**In-plane stress of ZrMo2O8 (C2/c) as a function of biaxial strain in the (010) plane**

This entry determines the biaxial strain in the (010) plane at which ZrMo2O8 (C2/c) attains an in-plane stress of −5.08 GPa, within a tolerance of 0.50 GPa. The calculations use vdW-DF-cx and were run in SIESTA. Calculations can be performed only at the following settings: -3, -1.5, +1.5 and +3 %.

At +1.5 %, the starting point, the result is 2.78 GPa. The value obtained so far is too high. Since more stretching needs more tensile stress, the next run is made at −3 %, which gives −4.84 GPa. This result agrees with the target of −5.08 GPa within the tolerance, and the search ends after two runs.